### Search among crystals that contain phosphorus for a wanted bulk modulus

Among 10 crystals that contain phosphorus, one with a bulk modulus of 76.4 GPa to within 3.0 GPa was sought. Candidates were calculated one at a time with PET-MAD-S 1.6+D3(BJ) in UPET 0.3.1.

Listed below is the formation energy for each candidate, as known from earlier calculations.

```json
[
  {"candidate": "Ga5AsP4", "structure": "R3m", "formation energy (eV/atom)": -0.50},
  {"candidate": "Al2BP2N", "structure": "P3m1", "formation energy (eV/atom)": -0.60},
  {"candidate": "SiBPN4", "structure": "R3", "formation energy (eV/atom)": -1.01},
  {"candidate": "AlGaIn2P4", "structure": "Pmm2", "formation energy (eV/atom)": -0.47},
  {"candidate": "Al4GaP5", "structure": "Imm2", "formation energy (eV/atom)": -0.68},
  {"candidate": "In5As3P2", "structure": "Imm2", "formation energy (eV/atom)": -0.36},
  {"candidate": "GaIn3P4", "structure": "P-43m", "formation energy (eV/atom)": -0.38},
  {"candidate": "Al3GaP2N2", "structure": "Cmc2_1", "formation energy (eV/atom)": -0.85},
  {"candidate": "Ga3CuAsPTe2", "structure": "I2_12_12_1", "formation energy (eV/atom)": -0.38},
  {"candidate": "Ga6In6Sb9AsP2", "structure": "P1", "formation energy (eV/atom)": -0.23}
]
```

Among crystals that contain phosphorus, a higher formation energy has mostly gone with a lower bulk modulus in earlier results, and the choice of candidates follows this trend.

First in line is In5As3P2, yielding 61.1 GPa.

Since the value is below the target, the next choice is AlGaIn2P4, whose formation energy is lower at −0.47 eV/atom. The result is 74.2 GPa.

This crystal is therefore the one sought, and the search ends here.